### Finding the pressure that sets the mean nearest-neighbour distance of AlRu (CsCl type)

We wish to know the pressure at which the mean nearest-neighbour distance of AlRu (CsCl type) comes to 2.546 Å, give or take 0.001 Å. Calculations with LDA, carried out in SIESTA, will settle the question. Only the settings 0, 2, 4 and 6 GPa can be computed. Intermediate values are not available.

The first run, at 0 GPa, gives 2.560 Å. It is known that pressure usually brings the atoms closer together. With the present result too high, that points us towards 2 GPa, and the calculation there gives 2.552 Å. A straight line through the last two runs reaches the target at about 3.5 GPa. The nearest available setting is 4 GPa, which gives 2.546 Å. We are within the tolerance, so the search is complete.